### Determining the biaxial strain in the (0001) plane that yields a target mean nearest-neighbour distance in AlGaAsN (P3m1)

This section seeks the biaxial strain in the (0001) plane for which AlGaAsN (P3m1) attains a mean nearest-neighbour distance of 2.0483 Å, allowing a deviation of 0.0009 Å. The mean nearest-neighbour distance is calculated with PBEsol using VASP. Runs were possible at -2.4, -1.6, -0.8 and 0 % only, and the discussion below is confined to these settings.

The first calculation, at 0 %, gives 2.0601 Å. At −0.8 %, the calculation gives 2.0553 Å. This setting was selected because the preceding value was too high and because stretching a crystal usually moves its atoms apart. The straight line defined by the last two results crosses the target at roughly −1.97 %. The run at −1.6 %, the nearest setting, gives 2.0505 Å. The value moved towards the target but did not reach it. A calculation further along, at −2.4 %, gives 2.0459 Å. No available setting reproduces the target of 2.0483 Å within the tolerance. The target lies between the results for the neighbouring settings −2.4 % and −1.6 %, yet neither is sufficiently close. The nearer of the two is −1.6 %, with 2.0505 Å, and a linear interpolation between the two results reaches the target at approximately −1.98 %.